At which pressure does the refractive index at 589 nm of CS2 (Cmce) come to 2.00, give or take 0.02? We answer this with r2SCAN+D3(BJ) (shifted to the DD-r2SCANH gap) runs in VASP. The available settings are limited to 0, 0.5, 1 and 2 GPa, and the answer must be sought among these.

First run at 0 GPa: 1.94.

First run was at the edge of the available settings, and the value fell short. That leaves only settings on one side to try. Running 1 GPa next: 2.12.

Drawing a straight line through the last two points puts the target near 0.33 GPa. So next is 0.5 GPa: 2.04.

The target of 2.00 falls between the results for 0 GPa and 0.5 GPa, two neighbouring settings, but neither is within the tolerance. The closest is 0.5 GPa, at 2.04. A straight line between the two results reaches 2.00 at about 0.30 GPa.